The question is at which strain along [110] under uniaxial stress the mean nearest-neighbour distance of ZnS (zinc blende) reaches 2.3341 Å, within 0.0005 Å. Calculations with Stillinger-Weber in LAMMPS are used to answer it. Calculations could be carried out only at the following settings: -2.4, -1.6, -0.8 and 0 %.

The first run, at −2.4 %, gave 2.3314 Å. Since the value so far is too low and stretching a crystal usually moves its atoms apart, the search continued with −1.6 %. This run gave 2.3339 Å. The result agrees with the target of 2.3341 Å within the tolerance, so no further runs are needed. The search took two runs.